The question here is which of 9 crystals that contain selenium has a band gap of 1.075 eV, within 0.050 eV. We calculate the band gap one candidate at a time with LDA (VWN) in FLEUR MaX-R8.1. The geometry of each crystal comes from an earlier relaxation with r2SCAN.

The table below gives the mean atomic mass of each candidate, which we know in advance.

```
candidate    structure  mean atomic mass (u)
AlInSe3            R-3                    76
CaCu2SiSeS3         Cm                    46
Cd2SeS            R-3m                    84
CdSe          wurtzite                    96
ZnSe          P4_2/mnm                    72
Pb2SeS            R-3m                   131
SnPbSeS         P4/mmm                   109
Ca3SeO2          P-3m1                    39
LiInSe2         I4/mcm                    70
```

Earlier results for crystals that contain selenium show that those with a higher mean atomic mass mostly have a smaller band gap, and we use this to guide the choice.

First up is AlInSe3, with a band gap of 0.000 eV.

This is below the target. The next crystal is Ca3SeO2, whose mean atomic mass of 39 u is lower. It gives 1.168 eV.

If we draw a straight line through the last two points, the target sits near a mean atomic mass of 42 u. The nearest remaining candidate is CaCu2SiSeS3, at 46 u, which gives 1.355 eV.

CaCu2SiSeS3 doesn't follow the rule of thumb, since its result lies further from the target. So there is more to it than the mean atomic mass. A value above the target calls for a crystal with a higher mean atomic mass. The choice falls on LiInSe2 (70 u), which yields 1.060 eV.

So this crystal is the one we wanted, and we are done.